### Finding the biaxial strain in the (010) plane at which Cu2Ir2W3Mo (Pm) reaches a target volume per atom

For Cu2Ir2W3Mo (Pm), the question was which biaxial strain in the (010) plane would bring the volume per atom to 14.7 Å³, within 0.1 Å³. Runs with SevenNet-l3i5 in SevenNet were made to settle it. Calculations were limited to the settings -3, -1.5, 0, +1.5 and +3 %.

At -1.5 %, the first calculation gave 14.4 Å³. The result so far was too low. Since stretching a crystal usually gives it more volume, the next run used 0 %, which gave 14.7 Å³. The result was close enough to 14.7 Å³, within the tolerance, and the search stopped here.